To find where the density of ZnSe (P6_3mc) equals 5.33 g/cm³ within 0.01 g/cm³, we vary the strain along [1-100] under uniaxial stress and calculate each setting with PBEsol in GPAW. We compute this quantity only at -1.5, 0, +1.5 and +3 %.

The search begins at 0 %, which yields 5.37 g/cm³. So far the value is too high. The known trend that stretching a crystal usually lowers its density points toward +1.5 %, and the run there produces 5.34 g/cm³. With this value inside the tolerance around the target of 5.33 g/cm³, the search concludes.